Which of 12 crystals of two elements has an elastic constant C33 of 809.46 GPa, within 20.00 GPa? We calculate the elastic constant C33 for one candidate at a time, using LDA in SIESTA. The volume per atom of each candidate has been calculated before. These results are collected below.

| candidate | structure | volume per atom (Å³) |
|---|---|---|
| SiC | P6_3mc | 10.267 |
| MgBr2 | R-3m | 25.075 |
| ZnPd | P4/mmm | 13.170 |
| AlAu | R-3m | 16.232 |
| NbS2 | R3m | 18.008 |
| TaAl3 | I4/mmm | 15.138 |
| CuO | P4_2/mmc | 10.357 |
| Si7Sn | I-42m | 21.433 |
| PbO | P4/nmm | 19.172 |
| Ge3Pb | P-4m2 | 26.776 |
| MgS | wurtzite | 22.368 |
| MoN | WC type | 9.824 |

Earlier results for crystals of two elements show that those with a larger volume per atom mostly have a lower elastic constant C33. We use this to guide the choice.

1. We start the search with PbO and obtain 21.03 GPa.
2. The value is below the target. We therefore choose MoN, which has a smaller volume per atom of 9.824 Å³, and obtain 815.50 GPa.

We are now within the tolerance, so this is the crystal the search was meant to find.